Biaxial strain in the (110) plane needed for a given mean nearest-neighbour distance in KNaNiF4 (I4mm)

At what biaxial strain in the (110) plane is the mean nearest-neighbour distance of KNaNiF4 (I4mm) equal to 2.089 Å, within 0.003 Å? r2SCAN calculations in VASP 6.6.1 give the answer. The search is limited to -2, -1, 0, +1 and +2 %, as runs at other settings are not possible.

First run: 0 %, result 2.106 Å.

So far the result is too high. Because stretching a crystal usually moves its atoms apart, the search moves to -2 %, which gives 2.077 Å.

A straight line through the last two runs reaches the target at about -1.2 %. The nearest available setting is -1 %, which gives 2.090 Å.

That result is close enough to 2.089 Å. The search stops after three runs.